The aim is to identify the biaxial strain in the (001) plane for which the band gap of Bi2SeO2 (I4/mmm) equals 0.75 eV to within 0.02 eV. This is addressed by calculations with GPAW at the RPBE level. Structural relaxation was carried out with PBEsol before the calculations reported here. The set of settings for which runs are possible is limited to -1.6, -0.8, 0, +0.8 and +1.6 %.

The initial run is performed at 0 % and gives 0.59 eV. A second run is required because the first value lies below the target and a single point does not indicate the direction. At -1.6 %, 0.79 eV is obtained.

Since the results at -1.6 % and 0 % bracket the target, an intermediate setting, -0.8 %, is chosen. It yields 0.69 eV. No setting was found within the tolerance. The target, 0.75 eV, falls between the values for the neighbouring settings -1.6 % and -0.8 %, of which -1.6 % comes closest with 0.79 eV. A straight line between them gives the target at approximately -1.28 %.